Search over pressure for a target density in CsAu (CsCl type)

This section determines the pressure that gives CsAu (CsCl type) a density of 9.192 g/cm³, within 0.100 g/cm³, from r2SCAN calculations in GPAW. The available settings are limited to 0, 2, 4, 6 and 8 GPa.

A first run at 0 GPa gives a value of 6.963 g/cm³. The current value is too low. Since pressure raises the density, the next run uses 4 GPa and gives 8.341 g/cm³. From a straight line through the two most recent runs, the target lies at roughly 6.5 GPa. At 6 GPa, the closest available setting, we find 8.808 g/cm³. A linear estimate from the last two runs places the target near 7.6 GPa. We run the closest available setting, 8 GPa, and obtain 9.206 g/cm³. This satisfies the tolerance, and the search concludes.